The task is to identify, from 14 films that contain cobalt, a crystal whose density of states near the Fermi level equals 1.77 states/eV per atom within 0.04 states/eV per atom. I proceed candidate by candidate, calculating the density of states near the Fermi level with PBEsol in Quantum ESPRESSO 7.5.

Earlier calculations provide the mean nearest-neighbour distance of every candidate, and I collect them here.

```
candidate,crystal structure,film,mean nearest-neighbour distance (Å)
CoRu(0001),–,"8 Å, Co at the surface",2.50
FeCo2NiB2(110),Fmm2,7.2 Å,2.02
Fe2CoNi2(110),I4mm,6.9 Å,2.41
CoNi2Pt2(010),Imm2,3.6 Å,2.39
V2CoSe4(010),C2/m,5.0 Å,2.32
Mn2CoAu(110),P4/mmm,8.4 Å,2.49
CoNiRu(010),Imm2,5.3 Å,2.44
Co2NiCu2(001),Immm,6.2 Å,2.39
Ti4AlCoN2(11-20),P-6m2,5.9 Å,2.11
Co2NiSi6(100),Immm,5.7 Å,2.28
MnCo(110),CsCl type,7.9 Å,2.37
MnBe2Co(110),Heusler,5.6 Å,2.23
FeCoNi2(110),Pmmm,4.0 Å,2.38
CoP(100),Pnma,10.0 Å,2.17
```

In earlier results for films that contain cobalt, the mean nearest-neighbour distance and the density of states near the Fermi level have mostly risen together, a larger mean nearest-neighbour distance going with a higher density of states near the Fermi level. I follow this trend in picking the next candidate.

The first candidate is CoNi2Pt2(010), with a density of states near the Fermi level of 1.55 states/eV per atom. Since the value falls short of the target, the next candidate should have a larger mean nearest-neighbour distance. I chose CoNiRu(010) (2.44 Å) and obtained 1.77 states/eV per atom. I stop here, since this crystal meets the target of 1.77 states/eV per atom.